Goal: among 9 crystals that contain tantalum, one with a formation energy of -1.09 eV/atom, within 0.04 eV/atom. I run PET-OMAD-S in UPET on the candidates one after the other.

The volume per atom for every candidate is known from previous runs. Here they are:

| candidate | volume per atom (Å³) |
|---|---|
| Ta2Pt6Si (P-6) | 15.372 |
| TiTaSiC3 (C222_1) | 12.409 |
| TaNbP2 (Pc) | 15.507 |
| TaV5CN5 (P3m1) | 8.885 |
| TaPt2W5 (P-4m2) | 15.725 |
| ZrTa (P-3m1) | 19.894 |
| Ta3Al5 (Pmmm) | 15.955 |
| HfTaN (P4/nmm) | 14.149 |
| TaNbTeC (Imm2) | 16.173 |

Among crystals that contain tantalum, a larger volume per atom has mostly gone with a higher formation energy in earlier results, so I let that guide the choice.

1. Candidate 1 is Ta3Al5. Result: -0.24 eV/atom.
2. That is too high, so next is a crystal with a smaller volume per atom: TiTaSiC3, at 12.409 Å³. It gives -0.02 eV/atom.
3. The result for TiTaSiC3 moved away from the target, against the rule of thumb, so the volume per atom is not all that counts. To bring the value down I chose TaV5CN5, whose volume per atom of 8.885 Å³ is smaller. Its result is -1.08 eV/atom.

Close enough to -1.09 eV/atom. This is the one.